Screening crystals of space group P-42m for a wanted maximum zone-centre phonon frequency without LO shift

Which of 12 crystals of space group P-42m has a maximum zone-centre phonon frequency without LO shift of 1201 cm⁻¹, within 30 cm⁻¹? The maximum zone-centre phonon frequency without LO shift is calculated with PBE in the unnamed code, one candidate at a time. From earlier calculations, the candidates have the following bulk moduli.

\begin{tabular}{lr}
\hline
candidate & bulk modulus (GPa) \\
\hline
ScAlB2N4 & 224 \\
Si14GePb & 79 \\
Ga2HgS4 & 43 \\
Li6WGeS8 & 9 \\
ScAlGa2N4 & 164 \\
Si14GeC & 95 \\
ScAlIn2N4 & 142 \\
GeSnC6 & 219 \\
In2HgS4 & 31 \\
GeSnC14 & 291 \\
Si14GeSn & 82 \\
Sc2HgS4 & 27 \\
\hline
\end{tabular}

For crystals of space group P-42m, earlier results link a higher bulk modulus mostly to a higher maximum zone-centre phonon frequency without LO shift. The next candidate is picked accordingly.

Start with ScAlIn2N4: 630 cm⁻¹.

Too low. Next is GeSnC14, whose bulk modulus is higher (291 GPa). Result: 1181 cm⁻¹.

So this crystal is the one sought.